Among 10 films with (001) faces that contain arsenic, we looked for one with an electron affinity of 3.44 eV, within 0.05 eV. The electron affinity was calculated with PBEsol in the unnamed plane-wave code, candidate by candidate.

The mean nearest-neighbour distance of every candidate was already known from earlier calculations. Here they are.

| candidate | crystal structure | film | mean nearest-neighbour distance (Å) |
|---|---|---|---|
| Rh4As3PTe4(001) | – | 12 Å, P at the surface | 2.4493 |
| Rh4BiAs3Te4(001) | – | 12 Å, Bi at the surface | 2.4998 |
| NaMgAs(001) | P4/nmm | 14.2 Å | 2.8228 |
| RhAsTe(001) | P2_13 | 12.3 Å | 2.4771 |
| Rh4SbAs3Te4(001) | – | 12 Å, Sb at the surface | 2.4936 |
| Cd2As3I(001) | C2/c | 7.8 Å | 2.5944 |
| Zn2CuAs2O8(001) | P-1 | 18.8 Å | 1.7540 |
| CuPbAsO4(001) | P-1 | 15.0 Å | 1.8268 |
| PtSbAs(001) | P2_13 | 6.2 Å | 2.4832 |
| LaAs2(001) | P2_1/c | 20.3 Å | 2.6625 |

For films with (001) faces that contain arsenic, earlier data linked mean nearest-neighbour distance and electron affinity. A larger mean nearest-neighbour distance mostly came with a smaller electron affinity. That guided which candidate we tried.

First came PtSbAs(001). Its electron affinity was 4.54 eV.

That was too high. So a crystal with a larger mean nearest-neighbour distance came next: NaMgAs(001), with 2.8228 Å. It gave 1.97 eV.

We drew a straight line through the last two results. It reached the target at a mean nearest-neighbour distance of about 2.6286 Å. The closest remaining candidate was LaAs2(001) (2.6625 Å). It gave 3.47 eV.

This was the one. It met the target of 3.44 eV, and the search ended after three runs.